This search looks for the strain along [100] under uniaxial stress giving BaSrBi6 (P4/mmm) a volume per atom of 31.754 Å³, with a tolerance of 0.007 Å³. Each run is a PBEsol calculation in VASP. We can run at -3, -2, -1 and 0 % and at no other settings.

Starting at 0 %, the result is 31.892 Å³. -2 % was chosen next because stretching a crystal usually gives it more volume and the last value was too high. It comes out at 31.796 Å³. A straight line through the last two runs reaches the target at about -2.9 %. The nearest setting available is -3 %, which gives 31.751 Å³. That is near enough to 31.754 Å³. Search finished after three runs.